The question: at which strain along [0001] under uniaxial stress does the uniaxial stress of HfNbSi2C4 (P3m1) reach -3.266 GPa, within 0.300 GPa? Calculations with PBEsol in GPAW answer it. Runs are available only at -1.5, -0.75, +0.75 and +1.5 %.

The starting point is +1.5 %. There the value is 3.600 GPa. At this point the value is too high. A known fact helps here: more stretching needs more tensile stress. It points the search toward -0.75 %. The value for -0.75 % is -1.683 GPa.

A straight line through the last two runs reaches the target at about -1.42 %. The nearest available setting is -1.5 %. It gives -3.257 GPa. The target was -3.266 GPa. This result lies within the tolerance, so we stop after three runs.